Finding a crystal with a target ionisation energy among films that contain strontium

We want to find, among 15 films that contain strontium, one with an ionisation energy of 4.2 eV (within 0.1 eV). Each candidate is calculated in turn using PBE in VASP. Here is the mean nearest-neighbour distance for each candidate, taken from earlier calculations:

```
candidate,crystal structure,film,mean nearest-neighbour distance (Å)
SrO(001),rock salt,10.4 Å,2.518
SrCa2BiP(110),P4/mmm,12.3 Å,2.931
SrPbTe2(11-20),R-3m,9.4 Å,3.123
BaSrZrHfO6(100),I-4,11.7 Å,2.146
Sr2ZrHfO6(100),I4/m,8.7 Å,2.125
Sr2ZrTiO6(100),I4/m,8.5 Å,2.062
SrTiNi2Sb2(11-20),R3m,8.6 Å,2.513
SrCaTeS(11-20),R3m,11.0 Å,2.920
SrTiO3(100),I4/mcm,8.3 Å,2.014
Sr2SO(11-20),R-3m,5.9 Å,2.591
SrLaI4(001),C2/c,6.2 Å,3.244
SrAuBi(11-20),P6_3/mmc,9.8 Å,2.949
SrMg2N2(11-20),P-3m1,7.3 Å,2.187
Sr2ZrSnO6(100),I4/m,5.8 Å,2.104
SrSnSe2(11-20),R-3m,4.4 Å,2.791
```

To choose the next candidate, it helps that for films that contain strontium a larger mean nearest-neighbour distance has mostly gone with a lower ionisation energy in earlier results.

1. Starting with Sr2ZrTiO6(100), the calculated ionisation energy is 5.9 eV.
2. The value is above the target. A crystal with a larger mean nearest-neighbour distance is needed, so I took SrSnSe2(11-20) (mean nearest-neighbour distance of 2.791 Å), and it gives 4.5 eV.
3. A linear estimate based on the last two results points to a mean nearest-neighbour distance of around 2.947 Å. I took SrAuBi(11-20), whose mean nearest-neighbour distance of 2.949 Å is closest, and got 3.8 eV.
4. The linear estimate from the last two results is a mean nearest-neighbour distance of roughly 2.859 Å. SrCaTeS(11-20), with 2.920 Å, is the closest of those left, and its result is 4.2 eV.

This crystal matches the target within tolerance, which ends the search.